We sought, among 13 crystals that contain mercury, a crystal with a longitudinal speed of sound of 4.0 km/s, within 0.1 km/s. The longitudinal speed of sound was calculated for one candidate at a time with r2SCAN in VASP.

The following table lists, for each candidate, the volume per atom established in earlier calculations.

<table>
<tr><th>candidate</th><th>structure</th><th>volume per atom (Å³)</th></tr>
<tr><td>CsHgSb</td><td>P6_3/mmc</td><td>40.84</td></tr>
<tr><td>MgHg3Te4</td><td>P-43m</td><td>35.08</td></tr>
<tr><td>CdHgS2</td><td>P4/mmm</td><td>20.76</td></tr>
<tr><td>GaAgHg2Se3S</td><td>Cm</td><td>26.28</td></tr>
<tr><td>MgHgS2</td><td>P-4m2</td><td>24.25</td></tr>
<tr><td>KHgSb</td><td>P6_3/mmc</td><td>34.68</td></tr>
<tr><td>Hg6TeS5</td><td>P31m</td><td>27.60</td></tr>
<tr><td>Hg2SeS</td><td>P3m1</td><td>27.91</td></tr>
<tr><td>Cd5HgSe6</td><td>P31m</td><td>29.06</td></tr>
<tr><td>HgCdTe2</td><td>P4/mmm</td><td>28.25</td></tr>
<tr><td>Ag2HgSiTe3S</td><td>Cm</td><td>29.36</td></tr>
<tr><td>Cd3HgSeS3</td><td>P3m1</td><td>26.47</td></tr>
<tr><td>LaCdHg2</td><td>Heusler</td><td>25.24</td></tr>
</table>

Earlier results for crystals that contain mercury show that those with a larger volume per atom mostly have a lower longitudinal speed of sound, and this trend was used to guide the choice of candidates.

The first calculation, for Hg6TeS5, yields a longitudinal speed of sound of 3.1 km/s.

Being below the target, this result points to a smaller volume per atom. CdHgS2, with 20.76 Å³, was therefore calculated next and gives 3.9 km/s.

Its value matches the target of 4.0 km/s within the tolerance, so this is the crystal being looked for.